Which of the crystals of two elements comes closest to the wanted shear modulus

The question here is which of 16 crystals of two elements has a shear modulus of 48.9 GPa, within 8.0 GPa, where the shear modulus is calculated with MS2 in GPAW one candidate at a time.

For each candidate, the volume per atom is known from earlier work, and the table below summarises it.

```
candidate     structure  volume per atom (Å³)
CeS           rock salt                22.493
InP         zinc blende                25.622
AgCl          rock salt                21.248
NiO           rock salt                 9.186
TaC           rock salt                10.996
NbC           rock salt                11.114
PbS           rock salt                26.163
PbSe          rock salt                28.686
MgO           rock salt                 9.341
Mg2Ge      antifluorite                21.547
SiGe               Pmma                21.356
SiGe           wurtzite                21.383
InAs        zinc blende                28.169
ZnO           rock salt                 9.739
BAs            wurtzite                13.593
CdSe           wurtzite                28.510
```

Earlier results for crystals of two elements show that those with a larger volume per atom mostly have a lower shear modulus, and this guides which candidate to try next.

For NbC, the first candidate, the calculation yields 219.7 GPa.

Because the result is too high, we choose PbSe next, whose volume per atom of 28.686 Å³ is larger. Its value is 29.6 GPa.

A linear estimate based on the last two results points to a volume per atom of about 26.902 Å³. Among the candidates still open, PbS (26.163 Å³) is nearest, giving 32.0 GPa.

Because the result is too low, we choose InP next, whose volume per atom of 25.622 Å³ is smaller. Its value is 33.4 GPa.

Below target. The next choice is CeS, with a smaller volume per atom of 22.493 Å³. Its result is 51.1 GPa.

This is the crystal we were looking for, so the search ends here, after five runs.